**Matching a wanted Young's modulus within crystals of three elements**

This search goes through 9 crystals of three elements looking for a Young's modulus of 192.66 GPa, within 2.00 GPa. We run PBEsol in VASP on one candidate at a time. From previous calculations we know the volume per atom for every candidate. Here they are:

```
candidate  structure  volume per atom (Å³)
YAlN2          P-4m2                 13.86
BaAu2Se2      I4/mmm                 23.36
Ga5Sb4As         I-4                 27.26
NbNO5         P4/nmm                 10.59
TiCO4          F-43m                 16.30
CdHg4S5         Imm2                 25.38
SnSO            Imma                 18.46
ZnSnS2            Pm                 22.81
Cd2SnS3        P-3m1                 21.03
```

We lean on earlier results for crystals of three elements, in which a larger volume per atom mostly goes together with a lower Young's modulus. We began with CdHg4S5, whose Young's modulus comes out at 44.36 GPa. Since we fell short, the next candidate is NbNO5, whose volume per atom is smaller at 10.59 Å³. It comes out at 193.45 GPa. So this is the crystal we were looking for, and the search ends after two runs.